The aim was to find the pressure at which the density of GeSe2 (P2_1/c) reached 5.40 g/cm³, within 0.06 g/cm³. This was determined by calculations with PBEsol in the unnamed plane-wave code. Only the settings -2, -1, 0, 0.3, 0.7, 1.5, 3, 5, 7.5 and 10 GPa were accessible to the calculations.

The first run, at 0 GPa, gave 5.58 g/cm³.

The current value was too high, and because pressure raises the density, the search turned to the side this implied. At -1 GPa the result was 5.44 g/cm³. As this was within the tolerance, the search stopped at that point.